Among 13 boron-doped crystals, I searched for one whose maximum gap near the Fermi level equals 3.8 eV to within 0.1 eV, using PBE calculations in GPAW 26.7.0, one candidate at a time. For reference, the candidates and their distance to the site's neighbours, known from earlier calculations, are:

| candidate | crystal structure | defect | mean distance to neighbours (Å) |
|---|---|---|---|
| SiGe2 | Pm | B-doped, cell of 24 atoms | 2.13 |
| SiGeO4 | I-4 | B-doped, cell of 30 atoms | 1.47 |
| Si6GeC5 | P31m | B-doped, cell of 36 atoms | 1.96 |
| Si7Ge3 | R3m | B-doped, cell of 30 atoms | 2.12 |
| SiO2 | C2 | B-doped, cell of 24 atoms | 1.47 |
| YNbSi2O8 | I-4 | B-doped, cell of 24 atoms | 1.51 |
| Si5Ge7 | P3m1 | B-doped, cell of 36 atoms | 2.16 |
| Si4Ge | R-3m | B-doped, cell of 30 atoms | 2.09 |
| Si3Ge5 | P3m1 | B-doped, cell of 32 atoms | 2.18 |
| ZnTe | zinc blende | B-doped, cell of 32 atoms | 2.36 |
| Si3GeO8 | C2/m | B-doped, cell of 36 atoms | 1.96 |
| C | diamond | B-doped, cell of 54 atoms | 1.59 |
| Si | diamond | B-doped, cell of 32 atoms | 2.07 |

In earlier results for boron-doped crystals, the ones whose distance to the site's neighbours is larger mostly have a maximum gap near the Fermi level that is smaller. This trend, which I apply only within boron-doped crystals, guided the choice. The maximum gap near the Fermi level of B-doped Si3Ge5, the first candidate, is 0.3 eV. The value is below the target. Moving to a smaller distance to the site's neighbours, I calculated B-doped C, whose distance to the site's neighbours is 1.59 Å, and found 3.9 eV. With this result, the crystal meets the target value 3.8 eV, and no further candidates were needed.